### Selecting from point defects in crystals that contain tungsten by defect formation energy

Which of 14 point defects in crystals that contain tungsten has a defect formation energy of 4.61 eV, within 0.20 eV? The search answers this by calculating one candidate at a time with PBEsol in GPAW 26.7.0. The following table gives the maximum shift of a host atom of each candidate. The values come from earlier calculations.

```json
[
  {"candidate": "SrWO4", "crystal structure": "I4_1/a", "defect": "O vacancy, cell of 23 atoms", "max. shift of a host atom (Å)": 0.25},
  {"candidate": "Al5CuWMo", "crystal structure": "P4/mmm", "defect": "Al-on-Cu antisite, cell of 32 atoms", "max. shift of a host atom (Å)": 0.07},
  {"candidate": "W3SeS5", "crystal structure": "–", "defect": "W vacancy (next to 5 S and 1 Se), sheet, cell of 26 atoms", "max. shift of a host atom (Å)": 0.37},
  {"candidate": "WMoSi4", "crystal structure": "P4/mmm", "defect": "Si vacancy (next to 1 Mo, 5 Si and 4 W), cell of 23 atoms", "max. shift of a host atom (Å)": 0.12},
  {"candidate": "WMoO6", "crystal structure": "P4mm", "defect": "O vacancy (next to 1 Mo), cell of 31 atoms", "max. shift of a host atom (Å)": 0.47},
  {"candidate": "AlWMo2", "crystal structure": "Heusler", "defect": "Al vacancy, cell of 31 atoms", "max. shift of a host atom (Å)": 0.16},
  {"candidate": "Cr2WSi6", "crystal structure": "C222", "defect": "W vacancy, cell of 35 atoms", "max. shift of a host atom (Å)": 0.14},
  {"candidate": "WSeS", "crystal structure": "–", "defect": "S-on-Se antisite, sheet, cell of 36 atoms", "max. shift of a host atom (Å)": 0.05},
  {"candidate": "WSiC2", "crystal structure": "P3m1", "defect": "W-on-Si antisite (site 1 of 2), cell of 32 atoms", "max. shift of a host atom (Å)": 0.27},
  {"candidate": "TaNbW5Mo", "crystal structure": "R3m", "defect": "W-on-Ta antisite, cell of 32 atoms", "max. shift of a host atom (Å)": 0.02},
  {"candidate": "WS3", "crystal structure": "Imma", "defect": "S vacancy (3-fold site), cell of 31 atoms", "max. shift of a host atom (Å)": 0.21},
  {"candidate": "W2MoSi3Ge3", "crystal structure": "Cm", "defect": "Si vacancy (next to 3 Ge, 2 Mo, 2 Si and 3 W), cell of 26 atoms", "max. shift of a host atom (Å)": 0.16},
  {"candidate": "WMoB4", "crystal structure": "P-3m1", "defect": "B vacancy (site 4 of 4), cell of 47 atoms", "max. shift of a host atom (Å)": 0.08},
  {"candidate": "WMoSi3Ge", "crystal structure": "P4mm", "defect": "Mo-on-W antisite, cell of 24 atoms", "max. shift of a host atom (Å)": 0.00}
]
```

The choice of candidates is guided by earlier results. For point defects in crystals that contain tungsten, those with a larger maximum shift of a host atom mostly have a higher defect formation energy.

The search starts with the S vacancy in WS3. The result is 1.98 eV. Too low a value calls for a larger maximum shift of a host atom. The next candidate is the W vacancy in W3SeS5, at 0.37 Å. The result is 6.77 eV. A straight line through the last two results puts the target at a maximum shift of a host atom of about 0.30 Å. Among the remaining candidates, the W-on-Si antisite in WSiC2 comes nearest, at 0.27 Å. It gives 2.37 eV. The maximum shift of a host atom of the wanted crystal is expected between 0.27 Å and 0.37 Å. This follows from the results so far and the rule used in the search. No untried candidate falls between these values. The search closes after three runs. The nearest result is that of the W vacancy in W3SeS5, at 6.77 eV.